We want the strain along [001] under uniaxial stress at which the band gap of Sn2PbO3 (P4/nmm) comes to 0.42 eV, give or take 0.01 eV. Calculations with rev-vdW-DF2 in VASP 6.6.1 should tell us. We can run the calculations at -1.5, -0.75, 0, +0.75 and +1.5 % and at no other settings.

Our first run is at 0 %. It comes out at 0.45 eV. Since the result is too high and a single run gives no direction, we add a run at +0.75 %, which gives 0.47 eV. Wrong direction. We turn around and run -1.5 %, which gives 0.39 eV. From the last two runs, a linear estimate lands at about -0.66 %. The closest setting we can use is -0.75 %. Result: 0.42 eV. That result is within the tolerance, which wraps up the search after four runs.

For reference, here are all the runs described above, in the order they were made:

```
strain (%),band gap (eV)
0,0.45
0.75,0.47
-1.5,0.39
-0.75,0.42
```